# Crystals that contain sodium screened for a target transverse speed of sound

There are 13 crystals that contain sodium to choose from. The aim is a transverse speed of sound of 1.39 km/s, within 0.10 km/s. Candidates are calculated one after the other with SevenNet-l3i5 in SevenNet. The volume per atom of each candidate is known from earlier calculations. The values are listed below.

```
candidate   structure  volume per atom (Å³)
NaCuAs       P6_3/mmc                20.733
NaMn2InS4       I-42m                24.393
Na2TaSbO6         R-3                12.049
NaLiBi2O6          R3                14.088
NaLaRu2O6      P4/mmm                12.429
Na3Co3GeO8       P2/m                10.512
Na3CaBiSe4      P-43m                32.931
NaAlO2           R-3m                 9.766
Na3AsSe3          R3c                26.476
NaLiTi4O6       P-3m1                 9.916
Na2MnZnO4       P-6m2                13.329
Na7LiO8          C2/m                12.326
NaLiTa2O6        Cmmm                11.959
```

We draw on earlier results for crystals that contain sodium. In these, a larger volume per atom usually comes with a lower transverse speed of sound. The search is guided accordingly.

First, NaLiBi2O6 is calculated. Its transverse speed of sound is 1.80 km/s.

Too high. We move to a larger volume per atom and select NaCuAs, with 20.733 Å³. There the value is 2.01 km/s.

The rule of thumb fails for NaCuAs. Its result lies further from the target. So the volume per atom is only a partial guide, and the search continues. With the value too high, a candidate with a larger volume per atom follows. NaMn2InS4, whose volume per atom is 24.393 Å³, gives 1.88 km/s.

This is too high. The next candidate should have a larger volume per atom. We take Na3AsSe3, with a volume per atom of 26.476 Å³. It gives 1.35 km/s.

This is the crystal we were looking for.